We search 14 films that contain indium for one with an electron affinity of 4.303 eV. A deviation of up to 0.050 eV is accepted. Each candidate is calculated in turn with PBE in CP2K. All structures had already been relaxed with LDA. This is a different method from the one used for the values. For each candidate, earlier calculations provide the band gap. The table collects these values.

| candidate | crystal structure | film | band gap (eV) |
|---|---|---|---|
| InSb(110) | zinc blende | 9.1 Å | 0.754 |
| InN(11-20) | wurtzite | 7.0 Å | 0.546 |
| ScIn3Te4(100) | I-42m | 12.4 Å | 0.400 |
| Al2InBSb4(11-20) | R3m | 10.5 Å | 0.330 |
| GaInAsN(11-20) | P3m1 | 3.5 Å | 1.313 |
| GaInSbAs(11-20) | R3m | 4.3 Å | 1.387 |
| InAgAsI(11-20) | R3m | 4.3 Å | 1.861 |
| GaInSb2(11-20) | P3m1 | 6.6 Å | 0.484 |
| In2SbAs(110) | – | 9 Å, As at the surface | 0.706 |
| AlGaInN3(001) | P2_1 | 9.8 Å | 1.728 |
| Ga2InAs3(100) | Imm2 | 6.1 Å | 0.245 |
| In2SbP(110) | – | 9 Å, P at the surface | 0.577 |
| ScInN2(100) | C2/m | 13.6 Å | 1.628 |
| Ga2In2As3P(11-20) | R3m | 10.2 Å | 0.806 |

For films that contain indium, earlier results link band gap and electron affinity. When the band gap is larger, the electron affinity is mostly smaller. This guides the search.

InSb(110) is the first candidate. It gives an electron affinity of 3.724 eV.

This result is too low. A crystal with a smaller band gap is tried next. That is Ga2InAs3(100), with a band gap of 0.245 eV. It gives 4.684 eV.

A straight line through the last two results puts the target at a band gap of about 0.447 eV. Among the remaining candidates, GaInSb2(11-20) comes nearest, at 0.484 eV. It gives 4.397 eV.

A linear estimate from the last two results points to a band gap of about 0.562 eV. The closest remaining candidate is In2SbP(110), with 0.577 eV. Its result is 4.285 eV.

This is within the tolerance of the target. This crystal is the one we were looking for.